Target: a density of 3.64 g/cm³ for BAsO4 (I-4), within 0.01 g/cm³, reached by adjusting the biaxial strain in the (110) plane. Method: PBEsol, in VASP 6.6.1. The possible settings for a run are limited to -1.5, -0.75, 0, +0.75 and +1.5 %, so the answer has to be found among these values.

We begin at 0 %, which yields 3.57 g/cm³. The value so far is too low. Since stretching a crystal usually lowers its density, the next run moves to -0.75 %, which gives 3.60 g/cm³. The last two runs, joined by a straight line, point to roughly -1.75 %. The closest setting that can be used is -1.5 %, and it yields 3.64 g/cm³. The target is reached at -1.5 %, where the calculation gives 3.64 g/cm³. In all, three runs were made.